The search ran over 10 silver-doped crystals, looking for a change in volume per atom of 0.5 % within 0.1 %. Candidates were calculated one after another with PET-OMAD-S in UPET 0.3.1.

Earlier calculations had already given us the distance to the site's neighbours of all the candidates. They are listed here.

```json
[
  {"candidate": "Sc", "crystal structure": "fcc", "defect": "Ag-doped, cell of 27 atoms", "mean distance to neighbours (Å)": 3.17},
  {"candidate": "Al2Cu", "crystal structure": "P-3m1", "defect": "Ag-doped, +2% biaxial strain in the (0001) plane, cell of 27 atoms", "mean distance to neighbours (Å)": 2.77},
  {"candidate": "LuInAu2", "crystal structure": "Heusler", "defect": "Ag-doped, cell of 32 atoms", "mean distance to neighbours (Å)": 2.94},
  {"candidate": "KBi2", "crystal structure": "cubic Laves", "defect": "Ag-doped, cell of 24 atoms", "mean distance to neighbours (Å)": 3.13},
  {"candidate": "LiBC", "crystal structure": "P6_3/mmc", "defect": "Ag-doped, cell of 54 atoms", "mean distance to neighbours (Å)": 2.45},
  {"candidate": "CuAu5Sn6", "crystal structure": "C2/m", "defect": "Ag-doped, cell of 36 atoms", "mean distance to neighbours (Å)": 2.82},
  {"candidate": "Cd4Te2SeS", "crystal structure": "R3m", "defect": "Ag-doped, cell of 32 atoms", "mean distance to neighbours (Å)": 2.64},
  {"candidate": "PdPtSi", "crystal structure": "half-Heusler", "defect": "Ag-doped, cell of 24 atoms", "mean distance to neighbours (Å)": 2.51},
  {"candidate": "Cu3AsSe4", "crystal structure": "I-42m", "defect": "Ag-doped, cell of 32 atoms", "mean distance to neighbours (Å)": 2.54},
  {"candidate": "ZnCu2GeSe4", "crystal structure": "I-4", "defect": "Ag-doped, cell of 32 atoms", "mean distance to neighbours (Å)": 2.56}
]
```

Earlier results for silver-doped crystals showed that those with a larger distance to the site's neighbours mostly had a smaller change in volume per atom. We used that to guide the choice.

The first candidate was Ag-doped ZnCu2GeSe4, and its change in volume per atom came out as 1.6 %. To bring the value down, the next pick had a larger distance to the site's neighbours. It was Ag-doped Al2Cu, whose distance to the site's neighbours was 2.77 Å, and the result was 1.1 %. We drew a straight line through the last two points, which hit the target at a distance to the site's neighbours of about 3.02 Å. The closest remaining candidate was Ag-doped LuInAu2 (2.94 Å), and it came out at -0.6 %. The linear estimate from the last two results gave a distance to the site's neighbours of about 2.83 Å for the target. Nearest among the rest was Ag-doped CuAu5Sn6, at 2.82 Å, with a result of 0.0 %. So this is where the search ended. From the results so far and the rule we followed, the crystal we wanted should have had a distance to the site's neighbours between 2.77 Å and 2.82 Å, but none of the untried candidates fell in that range. The closest we got was Ag-doped CuAu5Sn6, at 0.0 %, and that was after four runs.